### Which biaxial strain in the (001) plane brings Ta2VMoO8 (Cm) to the target in-plane stress?

We want the biaxial strain in the (001) plane that brings the in-plane stress of Ta2VMoO8 (Cm) to 1.80 GPa, allowing 0.20 GPa either way. Calculations with PBE in the unnamed plane-wave code settle this. Calculations are only available at the following settings: -1, -0.5, +0.5 and +1 %.

To begin with, we calculate at -1 % and get -2.51 GPa. So far the result is too low. We know that more stretching needs more tensile stress, and that points the search toward -0.5 %. The run with -0.5 % gave -1.23 GPa. A linear estimate based on the last two runs gives about +0.68 %. The closest available choice is +0.5 %, which yields 1.10 GPa. The linear estimate from the last two runs is about +0.80 %. The nearest setting we can use is +1 %, and it gives 1.66 GPa. With that, the result is within the tolerance and the search is done.